Matching a desired shear modulus among crystals that contain carbon

Among 12 crystals that contain carbon, the search looks for one whose shear modulus comes to 112.61 GPa, give or take 5.00 GPa, calculating candidates one by one with MACE-MPA-0 in MACE. Earlier calculations already provide the formation energy of each candidate, listed in the table below.

```
candidate    structure  formation energy (eV/atom)
Ti4WMo3C4N4       P3m1                      −0.625
Ta6CN2            P312                      −0.787
BPC2            P222_1                       0.252
Zr2CO           P4/mmm                      −1.772
Si5Sn2C             Cm                       0.271
Zr2HfCN2          I4mm                      −1.547
Ti6CN5            C2/m                      −1.659
NbC          rock salt                      −0.552
HfTa2NbC4          R3m                      −0.740
Ta3C2N             R32                      −0.501
Zr2RuC        P6_3/mmc                      −0.508
HfNb2CN2         P-3m1                      −1.139
```

Earlier results for crystals that contain carbon offer a useful guide: among them, a higher formation energy mostly goes with a lower shear modulus. That pattern shapes the choice of which candidate to try.

The calculation begins with Si5Sn2C and returns 20.16 GPa. That is too low, so the next candidate should have a lower formation energy: Ta6CN2, with −0.787 eV/atom. It gives 109.69 GPa. This result is close enough to the target of 112.61 GPa, which makes this crystal the one sought.